# Adjusting biaxial strain in the (0001) plane to obtain a given volume per atom for CuCl (wurtzite)

At which biaxial strain in the (0001) plane does the volume per atom of CuCl (wurtzite) come to 19.97 Å³, within 0.03 Å³? I settle this with PBE calculations in GPAW. The set of settings I can compute is fixed to -1, 0, +1 and +2 %, and no other setting can be checked.

The first run, at +2 %, gives 20.55 Å³. The result so far is too high. Since stretching a crystal usually gives it more volume, I move to 0 %, which gives 20.14 Å³. A straight line through the last two runs reaches the target at about -0.8 %. The nearest available setting is -1 %, which gives 19.95 Å³. That meets the target of 19.97 Å³ within the tolerance, and the search ends after three runs.

All runs described so far are summarized below in the order in which I carried them out.

| strain (%) | volume per atom (Å³) |
|---|---|
| 2 | 20.55 |
| 0 | 20.14 |
| -1 | 19.95 |